### Which of the crystals of space group C2 that contain carbon reaches a target formation energy

This brief searches 9 crystals of space group C2 that contain carbon for one whose formation energy is 0.55 eV/atom, to within 0.06 eV/atom. Each candidate is calculated in turn with PBE, using CP2K 2026.2.

The table lists the mean nearest-neighbour distance of each candidate, taken from earlier calculations.

| candidate | mean nearest-neighbour distance (Å) |
|---|---|
| Ge2CO6 | 1.565 |
| TiC2O6 | 1.433 |
| Si11C | 2.176 |
| SiSn2CO8 | 1.603 |
| GeTe4C | 2.357 |
| SnC3O8 | 1.435 |
| Ti2VCN2 | 2.066 |
| Sn2CO6 | 1.660 |
| Si2CO6 | 1.498 |

Earlier results for crystals of space group C2 that contain carbon show that those with a larger mean nearest-neighbour distance mostly have a higher formation energy. This guides the choice of candidates.

Calculating Ge2CO6 first gives a formation energy of -1.24 eV/atom.

The value falls short of the target, so the next choice is Si11C, whose mean nearest-neighbour distance is larger at 2.176 Å. Its result is 0.08 eV/atom.

The result lies below the target. The next candidate therefore has a larger mean nearest-neighbour distance: GeTe4C, at 2.357 Å, which gives 0.58 eV/atom.

This meets the target: GeTe4C gives 0.58 eV/atom.